### Progress on adjusting pressure to bring the mean nearest-neighbour distance of ReMo (Cmm2) to a target value

At which pressure does ReMo (Cmm2) reach a mean nearest-neighbour distance of 2.666 Å, within 0.001 Å? We settle this with PET-OMAD-S calculations done in UPET 0.3.1. We can run the calculation at 0, 3, 6 and 9 GPa, but not at settings between these values.

The first run, at 9 GPa, gives 2.658 Å. Our current value was too low. Physics helps here: pressure usually brings the atoms closer together. That fixes the side of the next setting, 3 GPa, and the run there gave 2.673 Å. The last two runs define a straight line that crosses the target at about 5.8 GPa. At 6 GPa, the closest setting we can use, the result is 2.666 Å. That meets the target of 2.666 Å within the tolerance, which ends the search after three runs.